## Finding the pressure that gives Cu (fcc) a target volume per atom

We look for the pressure that brings the volume per atom of Cu (fcc) to 11.08 Å³, with a tolerance of 0.04 Å³. Each run uses PET-OMAD-S in UPET. You can run the calculation only at 0, 3, 6, 9 and 12 GPa.

At 0 GPa, the first calculation yields 11.32 Å³.

So far the result is too high. We know that pressure lowers the volume per atom. This tells us which side to search, and the next run uses 3 GPa, which gives 11.10 Å³. This lies within the tolerance, so the search stops.